We want to find, among 10 crystals that contain indium, a crystal with an effective electron mass of 0.307 mₑ, allowing 0.020 mₑ either way. The effective electron mass is calculated one candidate after another with r2SCAN in the unnamed plane-wave code. Earlier calculations give the band gap of each candidate, as listed in the table below.

```
candidate	structure	band gap (eV)
YSc2InO6	R3	4.6
Ga4InN5	R-3m	1.1
Al2GaInO6	P-6m2	2.6
Sc3In2N5	R-3m	1.6
AlGaInSb3	Cm	0.7
AlGa2InO6	R3	3.4
LiInSnO4	Pmc2_1	2.7
Y4InN5	R-3m	1.1
LaInSe3	Pnma	1.3
Al3Ga2InSb6	P3m1	0.3
```

Earlier results for crystals that contain indium show that those with a larger band gap mostly have a larger effective electron mass, and we use this to guide the choice among the candidates. We start with YSc2InO6, for which the calculation gives 0.571 mₑ. This is too high, so we turn to a crystal with a smaller band gap: Al2GaInO6, whose band gap is 2.6 eV. It gives 0.314 mₑ. We have therefore found the crystal we were looking for, after two runs in total.